Crystals of the NiAs type: selection by Fermi velocity

Among 13 crystals of the NiAs type, one is sought whose Fermi velocity lies within 0.3 ×10⁵ m/s of 4.4 ×10⁵ m/s. The Fermi velocity is obtained candidate by candidate from r2SCAN calculations in VASP. The geometries were taken from an earlier relaxation with PBE.

The following table gives the known mean atomic mass of every candidate.

```
candidate  mean atomic mass (u)
CrP                          41
CdSb                        117
GaBi                        139
CrAs                         63
IrSn                        155
PtSb                        158
TiS                          40
PdSe                         93
NiTe                         93
CrSe                         65
ZrN                          53
FeSb                         89
GeSb                         97
```

The choice is guided by earlier results for crystals of the NiAs type, in which a higher mean atomic mass is mostly accompanied by a higher Fermi velocity.

The first candidate is CrSe, with a Fermi velocity of 3.5 ×10⁵ m/s. The value lies below the target, so FeSb, whose mean atomic mass of 89 u is higher, is calculated next, giving 2.5 ×10⁵ m/s. FeSb does not follow the expected tendency: its result moves away from the target, so factors other than the mean atomic mass play a part. With the result below the target, CdSb follows, having a mean atomic mass of 117 u, which is higher. Its result is 9.7 ×10⁵ m/s. The straight line through the two most recent results meets the target at a mean atomic mass of about 96 u. Nearest of the rest is GeSb, at 97 u, with a result of 8.9 ×10⁵ m/s. The result exceeds the target. The next candidate is therefore PdSe, whose mean atomic mass is lower at 93 u, and it yields 4.6 ×10⁵ m/s. The result falls within the tolerance of the target, so this is the crystal being sought.